Using GFN1-xTB in tblite 0.8.0, I vary the biaxial strain in the (0001) plane until the maximum zone-centre phonon frequency without LO shift of WSe2 (P6_3/mmc) is 322.65 cm⁻¹ to within 0.60 cm⁻¹. My runs have to be done at one of -3.6, -2.4, -1.2 and 0 %.

At 0 % the result is 310.72 cm⁻¹. My starting point was already at the end of the range, and the result there was too low. That leaves only one direction to go, so the next run was -1.2 %, which gave 314.97 cm⁻¹. The linear estimate from the last two runs is about -3.4 %. I used -3.6 %, the closest setting, and got 322.56 cm⁻¹. This is within tolerance, so the search ends after three runs.